Tuning the volume per atom of ZnS (R3m) by strain along [11-20] under uniaxial stress

The aim is to find the strain along [11-20] under uniaxial stress at which the volume per atom of ZnS (R3m) reaches 19.25 Å³, within 0.01 Å³. This is determined with PBEsol calculations in VASP 6.6.1. Runs are available at 0, +1.2, +2.4 and +3.6 % and at no intermediate or further settings.

The run at +1.2 % is the first and gives 19.34 Å³. So far the result is too high. From physics, stretching a crystal usually gives it more volume. Accordingly, 0 % was run next, and it gave 19.25 Å³. Since this is close enough to 19.25 Å³, the search is complete.